Runs with PBEsol in GPAW 26.7.0 were carried out on VSiGe (Fdd2) to find the strain along [100] under uniaxial stress that gives a density of 6.27 g/cm³, within 0.01 g/cm³. For this question, results can be obtained at -0.75, 0, +0.75 and +1.5 % only.

A first run was made at 0 %, giving 6.25 g/cm³.

The value obtained so far is too low. Since stretching a crystal usually lowers its density, the next run is made with -0.75 %, which gives 6.28 g/cm³.

This agrees with the target of 6.27 g/cm³ within the tolerance. The search is therefore completed, after two runs.